**Search among crystals that contain indium for a crystal with a set maximum zone-centre phonon frequency without LO shift**

It is to be found which of 9 crystals that contain indium reaches a maximum zone-centre phonon frequency without LO shift of 318.8 cm⁻¹ to within 10.0 cm⁻¹. For this, MACE-MPA-0 calculations in MACE are run on one candidate at a time. For each candidate, the volume per atom has been determined in earlier calculations. These values are collected in the table below.

| candidate | structure | volume per atom (Å³) |
|---|---|---|
| Sc2AlInS6 | R3 | 20.6 |
| Al3In2As3N2 | R3m | 20.1 |
| GaIn2As2P | Imm2 | 26.5 |
| Ba3Zr3In2C2 | P-4m2 | 26.8 |
| YSc2InN4 | P4mm | 12.8 |
| GaIn2Te3 | C2/m | 29.4 |
| GaIn2Bi2P | I-4m2 | 32.7 |
| InCuSn2O6 | R3 | 12.8 |
| AlGa4InP6 | R3 | 21.9 |

For crystals that contain indium, it is known from earlier results that a larger volume per atom mostly goes with a lower maximum zone-centre phonon frequency without LO shift. Candidates are chosen with this in mind.

1. A first calculation was made for GaIn2Bi2P, giving 257.6 cm⁻¹.
2. Since the result was too low, GaIn2Te3 was chosen next for its smaller volume per atom of 29.4 Å³. A value of 111.8 cm⁻¹ was obtained.
3. The result for GaIn2Te3 moved away from the target, against the rule of thumb, so the volume per atom is evidently not all that counts. The search was continued. Since the result was too low, AlGa4InP6 was chosen next for its smaller volume per atom of 21.9 Å³. A value of 405.6 cm⁻¹ was obtained.
4. The last result lies above the target, which points to a crystal with a larger volume per atom. GaIn2As2P, at 26.5 Å³, produces 309.1 cm⁻¹.

This crystal is therefore taken to be the one sought, and the search is concluded after four runs.